This search covers 13 crystals that contain scandium. The goal is a minimum direct gap of 0.617 eV, within 0.050 eV. Candidates are calculated one at a time with PBE+D3(BJ) in GPAW 26.7.0. Previous calculations provide the formation energy for all candidates. They are listed in the following table.

```
candidate,formation energy (eV/atom)
CaScH2N (P-6m2),-0.5014
ScAgI4 (P2/m),-1.1781
ScB7N8 (Amm2),-0.9370
ScSbTeSe2 (P2/m),-0.8361
ScB7N8 (Cm),-1.0875
ScTa2BiSe8 (P2),-0.8069
ScInTeSe2 (R3m),-0.9457
ScInO3 (P3m1),-2.4025
ScVAs2Cl2 (Pm),-0.8742
ScHS2 (Cmc2_1),-1.3502
ScSbI6 (R3),-1.1515
ScSb3Te5Se (Pm),-0.4322
ScBi2SbTe6 (Cm),-0.4356
```

We know something about crystals that contain scandium from earlier results. When their formation energy rises, their minimum direct gap mostly falls. So a candidate with a higher formation energy likely has a smaller minimum direct gap.

The first calculation is for ScSbTeSe2. It gives 0.944 eV. Too high. We move to a higher formation energy and choose CaScH2N (-0.5014 eV/atom). The result is 0.601 eV. The result is close enough to the target. This crystal is the answer.